The lattice parameter b of TaVO5 (Cmcm) should come to 8.791 Å (tolerance 0.020 Å). The pressure is varied, and each setting is calculated with PET-OMAD-S in UPET. Calculations are limited to 0, 2, 4 and 6 GPa.

At 4 GPa the result is 8.672 Å. So far the value is too low. Known from physics: pressure usually shortens the lattice parameters. Next run uses 0 GPa and gives 9.008 Å. Straight-line estimate: 2.6 GPa. The run at 2 GPa, nearest to it, yields 8.783 Å. Close enough to 8.791 Å. Stopped after three runs.